The question was at which biaxial strain in the (001) plane the volume per atom of In3Cu5O4 (C2) comes to 16.10 Å³, within 0.02 Å³. We answered it with PBEsol calculations in VASP. No setting other than -2, -1, 0, +1 and +2 % is accessible to the calculations.

We started at 0 % and obtained 16.15 Å³.

So far the result is too high. It is known that stretching a crystal usually gives it more volume. The search therefore moves to -1 %. There the value is 16.07 Å³.

No available setting meets the tolerance. The results for -1 % and 0 %, two adjacent settings, lie on either side of 16.10 Å³. The better of these is -1 %, giving 16.07 Å³. Interpolating linearly between them, the target would be reached at about -0.6 %.